The in-plane stress of Al5As4P (R3m) should come to 1.560 GPa (tolerance 0.200 GPa). The biaxial strain in the (0001) plane is varied, and each setting is calculated with vdW-DF-cx in SIESTA. The available settings are -1, -0.5, +0.5 and +1 %, and no others can be run.

The first setting tried is -1 %, which gives -1.677 GPa.

So far the value is too low. Known from physics: more stretching needs more tensile stress. Next run uses +0.5 % and gives 0.804 GPa.

Straight-line estimate: +0.96 %. The run at +1 %, nearest to it, yields 1.577 GPa.

That is within the tolerance of the target, so the search stops here.